Here the strain along [0001] under uniaxial stress is varied until the uniaxial stress of NaLiNb2O6 (R3) lies within 0.30 GPa of −1.59 GPa. Every run uses PET-OMAD-S+D3(BJ) and the program UPET 0.3.1. Runs are available at -2, -1, +1 and +2 % only, so the answer must be sought among these settings.

A first calculation at +2 % yields 3.34 GPa.

Our value is too high at this stage. Since more stretching needs more tensile stress, the next setting to try is +1 %, and it gives 1.78 GPa.

The straight line through the last pair of points crosses the target at about −1.2 %, so the next run is at −1 %, the nearest setting. It yields −1.70 GPa.

This is within the tolerance, so the search stops here.